Target: a volume per atom of 25.990 Å³ for ThSn3 (Cu3Au type), within 0.020 Å³. Setting varied: biaxial strain in the (001) plane. Method: PET-MAD-S 1.6 in UPET 0.3.1. Values are available at -3, -2, -1 and 0 %. Other settings have no entries.

First run: at 0 %, 26.096 Å³. The current value is too high. The next setting is -2 %, because stretching a crystal usually gives it more volume. The result is 25.830 Å³.

A straight line through the last two runs reaches the target at about -0.8 %. The nearest available setting is -1 %. It gives 25.985 Å³. This meets the target of 25.990 Å³. The setting is -1 %, with 25.985 Å³. The search took three runs.